In this exercise we ask at which strain along [010] under uniaxial stress the volume per atom of SiGe5N8 (Pm) reaches 11.92 Å³, within 0.01 Å³. We answer it with PBEsol calculations in VASP. Only the settings -1.5, -1, -0.5 and 0 % are open to us, so we work with these.

Our first try is at 0 %, and it comes out at 12.02 Å³. So far the result is too high. Here it helps that stretching a crystal usually gives it more volume. Following that, we move to -0.5 %, which gives 11.99 Å³. The last two runs define a straight line that meets the target at around -1.67 %. At -1.5 %, the closest setting, we get 11.92 Å³. The result falls within the tolerance, so the search is finished after three runs.

To keep track of the steps, the following table gives each run in turn, starting with the first.

| strain (%) | volume per atom (Å³) |
|---|---|
| 0 | 12.02 |
| -0.5 | 11.99 |
| -1.5 | 11.92 |